At which biaxial strain in the (010) plane does the in-plane stress of AlGaSbP (Pmm2) come to −1.27 GPa, within 0.30 GPa? We answer this with LDA calculations in GPAW. The search is limited to the settings -2, -1, +1 and +2 %.

First run: at −2 %, the value is −2.96 GPa. The value so far is too low. We know that more stretching needs more tensile stress. The next setting is therefore −1 %. It gives −1.47 GPa. The target of −1.27 GPa is met within the tolerance. The search stops here.